My aim was a crystal with a maximum zone-centre phonon frequency without LO shift of 383.34 cm⁻¹, within 20.00 cm⁻¹, chosen from 10 crystals that contain lithium. I calculated each candidate's maximum zone-centre phonon frequency without LO shift in turn with MACE-MPA-0 in MACE.

For each candidate, the volume per atom is known from earlier calculations. Here are the values.

| candidate | structure | volume per atom (Å³) |
|---|---|---|
| LiZn3SbO6 | R-3c | 12.104 |
| Li2TaSbO6 | P4/m | 11.616 |
| Li2CdSiSe4 | I-4 | 25.039 |
| Li4Mg2SiSn | Cmm2 | 17.635 |
| NaLiSO4 | P6_3 | 13.499 |
| NaLiIr2O4 | P2/m | 10.891 |
| Li2AgSb | Heusler | 17.589 |
| Li2ZnSiSe2S2 | C2 | 21.171 |
| LiLaRu2O6 | Imm2 | 11.657 |
| LiOsSi2O6 | Fm-3m | 11.372 |

Among crystals that contain lithium, earlier results suggest that a larger volume per atom mostly goes with a lower maximum zone-centre phonon frequency without LO shift. That gave me a way to choose.

The first candidate is Li2TaSbO6, and its maximum zone-centre phonon frequency without LO shift comes out as 822.89 cm⁻¹. The result is above the target, so I picked Li2ZnSiSe2S2, whose volume per atom is larger at 21.171 Å³. It gives 474.40 cm⁻¹. A straight line through the last two results puts the target at a volume per atom of about 23.668 Å³. Of the remaining candidates, Li2CdSiSe4 comes nearest (25.039 Å³), and it gives 369.81 cm⁻¹. This is the crystal I was looking for, and the search ends after three runs.